Calculations with SevenNet-0 in SevenNet are run on one candidate at a time to find which of 11 crystals that contain calcium has a maximum zone-centre phonon frequency without LO shift of 438.67 cm⁻¹, within 20.00 cm⁻¹. Earlier calculations supply the bulk modulus for the candidates, tabulated here.

| candidate | bulk modulus (GPa) |
|---|---|
| Ca3ZnS4 (Pm-3m) | 64.28 |
| Ca3In2P4 (Pnnm) | 52.51 |
| Ca2Al3As3 (P4mm) | 51.16 |
| CaSnS2 (R-3m) | 51.77 |
| CaNi4Si2Pb (P-6m2) | 77.55 |
| Ca2VCoO6 (P4/mmm) | 138.86 |
| CaLaBi (I4/mmm) | 32.63 |
| SrCaTa2O6 (Amm2) | 128.51 |
| SrCa6Si (P4/mmm) | 16.71 |
| Ca2NbBiO6 (Amm2) | 42.67 |
| Ca4HfO6 (R-3c) | 86.12 |

In crystals that contain calcium, as earlier results show, a higher maximum zone-centre phonon frequency without LO shift mostly accompanies a higher bulk modulus. The search uses this as a guide. The search starts with Ca2VCoO6, which gives 634.85 cm⁻¹. As the value is above the target, SrCaTa2O6 is chosen next for its lower bulk modulus of 128.51 GPa. It yields 448.04 cm⁻¹. Close enough to 438.67 cm⁻¹, so this crystal is the one looked for.